This search covers 12 crystals that contain oxygen. We seek a mean nearest-neighbour distance of 0.995 Å within 0.050 Å. Each candidate is calculated in turn with SevenNet-l3i5+D3(BJ) in SevenNet 0.13.0. The table lists the mean atomic mass of each candidate, which is already known.

```
candidate         mean atomic mass (u)
In2Ge2O7 (C2/m)                     44
MgCdH4O4 (C2/m)                     20
AlNO4 (I-4)                         17
BiBrO (P4/nmm)                     102
Bi2BrClO2 (Imma)                    94
KScZr2O6 (Amm2)                     36
SiGeO4 (Cmmm)                       27
H2O (I4_1/amd)                       6
SiGeSn2O8 (Imm2)                    39
CaZrO3 (I4/mcm)                     36
RbLuO2 (R-3m)                       73
La5YO9 (R3)                         62
```

In earlier results for crystals that contain oxygen, a larger mean nearest-neighbour distance mostly comes with a higher mean atomic mass. Candidates are chosen with this in mind. We start with SiGeSn2O8. It gives 1.868 Å. Too high, so a crystal with a lower mean atomic mass is tried: H2O, at 6 u, which gives 0.992 Å. This is the crystal sought. In total, two runs were made.